# The electron affinity of films with (001) faces and the search for a match

Calculations with HSE06@PBE, run in GPAW 26.7.0, are used here to find which of 13 films with (001) faces has an electron affinity of 2.23 eV, within a tolerance of 0.10 eV, testing one candidate at a time. The crystal structures used here had been relaxed beforehand with a different method, r2SCAN. The table below gives the band gap for each candidate, taken from earlier calculations.

<table>
<tr><th>candidate</th><th>crystal structure</th><th>film</th><th>band gap (eV)</th></tr>
<tr><td>LiBr(001)</td><td>rock salt</td><td>16.5 Å</td><td>5.99</td></tr>
<tr><td>KHgSe(001)</td><td>C2/m</td><td>21.7 Å</td><td>1.34</td></tr>
<tr><td>BaTeO3(001)</td><td>P2_1/m</td><td>6.8 Å</td><td>4.99</td></tr>
<tr><td>Sr2PdO3(001)</td><td>Immm</td><td>19.1 Å</td><td>1.95</td></tr>
<tr><td>GeSnO4(001)</td><td>I4_1/a</td><td>5.4 Å</td><td>3.10</td></tr>
<tr><td>SnS2(001)</td><td>Fd-3m</td><td>7.8 Å</td><td>1.93</td></tr>
<tr><td>YAsO4(001)</td><td>I4_1/a</td><td>11.1 Å</td><td>5.82</td></tr>
<tr><td>CsI(001)</td><td>–</td><td>12 Å, Cs at the surface</td><td>4.78</td></tr>
<tr><td>Si3Sn(001)</td><td>Cmcm</td><td>8.0 Å, H-capped</td><td>1.78</td></tr>
<tr><td>MgS(001)</td><td>rock salt</td><td>10.4 Å</td><td>4.00</td></tr>
<tr><td>Li4PH(001)</td><td>I4_1/a</td><td>12.1 Å</td><td>2.06</td></tr>
<tr><td>NaSbO2(001)</td><td>C2/c</td><td>10.9 Å</td><td>2.65</td></tr>
<tr><td>SrSnTe2(001)</td><td>–</td><td>13 Å, Sn at the surface</td><td>1.08</td></tr>
</table>

For films with (001) faces, earlier results suggest a useful rule: where the band gap is larger, the electron affinity is mostly smaller. This helps decide which candidate to try. We start with CsI(001). Its electron affinity is 1.31 eV. This is too low, so the next candidate should have a smaller band gap: MgS(001), with 4.00 eV. It gives 2.23 eV. This is close enough to the target of 2.23 eV, so this crystal is the one the search was looking for, found after two runs.